# Reaching a target density in BiSbTe2Se (R3m) by adjusting the pressure

For BiSbTe2Se (R3m), the aim is a density of 7.841 g/cm³, within 0.070 g/cm³. The pressure is varied, and each setting is calculated with PBE+D3(BJ) in GPAW. No settings other than 0, 1.5, 3 and 6 GPa can be run.

The search begins at 3 GPa, which yields 7.687 g/cm³.

So far the value is too low. The relevant fact is that pressure raises the density. Accordingly, 6 GPa is tried next. Its result is 8.038 g/cm³.

The search ends without a setting inside the tolerance. The target of 7.841 g/cm³ falls between the results for the adjacent settings 3 GPa and 6 GPa. The better of these is 3 GPa, which gives 7.687 g/cm³. Interpolating linearly between them gives roughly 4.3 GPa.